At which biaxial strain in the (001) plane does the minimum direct gap of Al4As3P (Pmm2) reach 1.97 eV, within 0.02 eV? LAK calculations in VASP 6.6.1 answer this. The answer is limited to the computed settings, which are 0, +1, +2 and +3 %.

The first run, at 0 %, gives 2.16 eV.

Because the first run, at the end of the range, gave too high a value, all remaining candidates lie on one side. The next is +2 %, with a result of 2.01 eV.

The last two results, joined by a straight line, point to about +2.5 %. At +3 %, the nearest setting, the result is 1.91 eV.

The target of 1.97 eV lies between the results for +2 % and +3 %, which are neighbouring settings, but neither result is within the tolerance. The closest is +2 %, with 2.01 eV. A straight line between the two results reaches the target at about +2.4 %.